Finding the biaxial strain in the plane normal to [001] at which La2O3 (P-3m1) has the desired volume per atom

This search concerns La2O3 (P-3m1): which biaxial strain in the plane normal to [001] brings its volume per atom to 15.56 Å³, within 0.03 Å³? Each run is a calculation with PBEsol in the unnamed code. The available settings are limited to -3.39, -2.38, -2.31, 0, +0.13 and +1.95 %, and no runs can be made at other values.

The initial run at −2.38 % gives a value of 15.67 Å³. It is known that stretching a crystal usually gives it more volume. With the current value too high, this points to −3.39 % as the next setting, which gives 15.55 Å³. This is within the tolerance, and the search ends here. Interpolating between the runs gives about −3.3058 % for a value of exactly 15.56 Å³.